Among 16 crystals of space group P4/mmm, we look for one whose effective electron mass comes to 0.467 mₑ within 0.010 mₑ, calculating the effective electron mass with PBEsol in VASP 6.6.1 for one candidate after another.

Previous calculations have already established the minimum direct gap of the candidates, and these values are listed here.

```json
[
  {"candidate": "Ba4Zr3TiO12", "minimum direct gap (eV)": 2.014},
  {"candidate": "Cs2ZnPbBr6", "minimum direct gap (eV)": 1.839},
  {"candidate": "CsTlSn2Cl6", "minimum direct gap (eV)": 0.548},
  {"candidate": "BaSr2Hf3O9", "minimum direct gap (eV)": 3.876},
  {"candidate": "CsN3", "minimum direct gap (eV)": 3.875},
  {"candidate": "SrCdF4", "minimum direct gap (eV)": 4.131},
  {"candidate": "ScTa2AgO7", "minimum direct gap (eV)": 1.649},
  {"candidate": "K3TaNb2O9", "minimum direct gap (eV)": 2.020},
  {"candidate": "Al7InN8", "minimum direct gap (eV)": 3.600},
  {"candidate": "Na4BrCl3", "minimum direct gap (eV)": 3.380},
  {"candidate": "Yb2SO", "minimum direct gap (eV)": 1.899},
  {"candidate": "CaZrSeO2", "minimum direct gap (eV)": 2.399},
  {"candidate": "HfSn3O6", "minimum direct gap (eV)": 1.756},
  {"candidate": "CsNaNb2O6", "minimum direct gap (eV)": 1.482},
  {"candidate": "ScTaGe2O6", "minimum direct gap (eV)": 1.452},
  {"candidate": "ZrSn2Pb3O9", "minimum direct gap (eV)": 2.341}
]
```

The candidates are chosen with a rule drawn from earlier results for crystals of space group P4/mmm, in which those with a larger minimum direct gap have mostly shown a larger effective electron mass.

1. The search starts with CaZrSeO2, and the result is 0.432 mₑ.
2. The value is below the target, and the next candidate is therefore Na4BrCl3, whose minimum direct gap of 3.380 eV is larger. Its result is 0.340 mₑ.
3. Contrary to the rule of thumb, Na4BrCl3 takes the result further from the target, which shows that the minimum direct gap is not the only factor at work. We continue the search all the same. Since the result falls short of the target, we turn to a larger minimum direct gap and take BaSr2Hf3O9, with 3.876 eV, which gives 0.458 mₑ.

That agrees with 0.467 mₑ within the tolerance, so this crystal is the one we were looking for.